At which strain along [100] under uniaxial stress does the transverse strain of TiSnPb2O6 (I4mm) come to 0.473 %, within 0.060 %? SevenNet-l3i5 calculations in SevenNet were used to find out. Runs were restricted to -2, -1, +1 and +2 %.

The search started at +2 %, which gave −0.521 %. Because a crystal that is stretched in one direction usually shrinks across it, and because the value so far was too low, the search continued with +1 %. This run gave −0.271 %. A linear estimate from the last two results put the target at about −2.0 %. The run was made at −2 %, the closest setting, and gave 0.606 %. With the target between the values at −2 % and +1 %, −1 % was chosen next, giving 0.290 %. No setting met the tolerance. The target of 0.473 % lay between the results for the neighbouring settings −2 % and −1 %, but neither result was close enough. The closest was −2 %, with 0.606 %. Linear interpolation between the two put the target at about −1.6 %.